Finding the biaxial strain in the (0001) plane at which Se (P3_121) reaches a target volume per atom

Which biaxial strain in the (0001) plane gives Se (P3_121) a volume per atom of 24.44 Å³, allowing 0.04 Å³? The answer comes from calculations with PBE+D3(BJ), run in VASP 6.6.1. Runs can only be done at -0.75, 0, +0.75 and +1.5 %. Nothing in between is available.

The first run, at +0.75 %, gives 24.70 Å³. So far the result is too high. It is known that stretching a crystal usually gives it more volume. This points to −0.75 % as the next setting, and it gives 24.17 Å³. From a linear estimate through the last two points, the target lies near +0.01 %. The closest available setting, 0 %, yields 24.43 Å³. That is close enough to the target of 24.44 Å³, so the search stops here after three runs.